The aim of this series is to determine at which strain along [010] under uniaxial stress the volume per atom of MgGa2O4 (Imma) reaches 9.98 Å³, within 0.01 Å³. Calculations with r2SCAN in the unnamed plane-wave code are used to answer this. Only the settings -2.4, -1.6, -0.8 and 0 % are open to calculation in the present work.

The initial run was made at 0 % and produced 10.09 Å³. Because stretching a crystal usually gives it more volume, a value that is too high indicates which side of the range to pursue. The run at -0.8 % was chosen on that basis and yields 10.06 Å³. A linear estimate from the last two results places the target at about -2.93 %. The run was made at -2.4 %, the closest setting available, and yielded 9.98 Å³. The tolerance is met, and the search is accordingly closed.

The table below gives the complete record of runs, arranged in the order in which they were made.

| strain (%) | volume per atom (Å³) |
|---|---|
| 0 | 10.09 |
| -0.8 | 10.06 |
| -2.4 | 9.98 |